## Locating a wanted density of states near the Fermi level among films that contain niobium

The question addressed here is which of 12 films that contain niobium has a density of states near the Fermi level of 0.60 states/eV per atom, within 0.02 states/eV per atom. The density of states near the Fermi level is calculated with PBEsol in the unnamed code for one candidate at a time. Previous calculations supply the mean nearest-neighbour distance of all candidates considered here, which are listed in the following table.

```
candidate         crystal structure                    film  mean nearest-neighbour distance (Å)
NbSi2(0001)                       –  9 Å, Nb at the surface                               2.5620
TaNbC2(010)                    C2/m                   6.3 Å                               2.1167
NbPSe(001)                     Immm                   6.2 Å                               2.4861
TaNb3Ru4(010)                  Cmmm                  11.9 Å                               2.6147
NbS(10-10)                NiAs type                  14.1 Å                               2.4474
TaNbAl6(010)                   C2/m                   9.6 Å                               2.6884
NbN(11-20)                  WC type                   8.8 Å                               2.1421
TaNb2WO8(010)                  Cmm2                  10.5 Å                               1.9542
Ta2NbSi2Ge4(001)               C222                   6.7 Å                               2.6302
NbB(001)                       Cmcm                   6.3 Å                               2.0414
NbVN2(110)                   Cmc2_1                   3.9 Å                               2.0023
TaNb(010)                      Cmmm                  13.9 Å                               2.7823
```

For films that contain niobium, earlier results indicate that a larger mean nearest-neighbour distance mostly comes with a higher density of states near the Fermi level. This relation is used to direct the search. The first candidate is NbSi2(0001), and its density of states near the Fermi level is calculated to be 0.77 states/eV per atom. With the value too high, the next choice is NbS(10-10), which has a smaller mean nearest-neighbour distance of 2.4474 Å and gives 0.64 states/eV per atom. Because the value exceeds the target, NbN(11-20) is tried next, since its mean nearest-neighbour distance of 2.1421 Å is smaller. It returns 0.56 states/eV per atom. After three runs, the search ends without a match. Taken together with the rule that guided the selection, the results so far place the wanted crystal at a mean nearest-neighbour distance between 2.1421 Å and 2.4474 Å, yet none of the candidates still untried falls within that interval. The closest result obtained was that of NbN(11-20), at 0.56 states/eV per atom.